## The lattice parameter a of In2O3 (Pbcn) as a function of share of In replaced by Sc

This exercise finds the share of In replaced by Sc giving In2O3 (Pbcn) a lattice parameter a of 7.95 Å, within 0.01 Å. All runs are MACE-MPA-0 calculations in MACE. The calculations can be set up for the following settings and no others: 0, 25, 50, 75 and 100 %.

At 25 %, the first calculation yields 8.01 Å. The result exceeds the target. A second run at 0 % is needed to see the trend, and it yields 8.07 Å. The last two runs define a line that meets the target near 50 %. Running at 50 %, the nearest setting, gives 7.94 Å. The deviation from the target of 7.95 Å is within the tolerance, so no further runs are needed.